## A search for a target maximum zone-centre phonon frequency without LO shift of MgAl2O4 (spinel) by adjusting the biaxial strain in the (001) plane

Calculations with PBEsol in VASP 6.6.1 are used to find the biaxial strain in the (001) plane at which MgAl2O4 (spinel) has a maximum zone-centre phonon frequency without LO shift of 756.8 cm⁻¹, to within 0.6 cm⁻¹. At settings other than -1.5, -1, -0.5 and 0 %, no runs could be done.

At 0 %, the first calculation gives 745.8 cm⁻¹. With the first run at the limit of the range and its value too low, only the settings on the far side were left to try. -0.5 % came next and gave 750.0 cm⁻¹.

A straight line through the last two runs reaches the target at about -1.31 %. The nearest available setting is -1.5 %, which gives 757.2 cm⁻¹. This result, 757.2 cm⁻¹ at -1.5 %, lies close enough to 756.8 cm⁻¹, and the search stops here.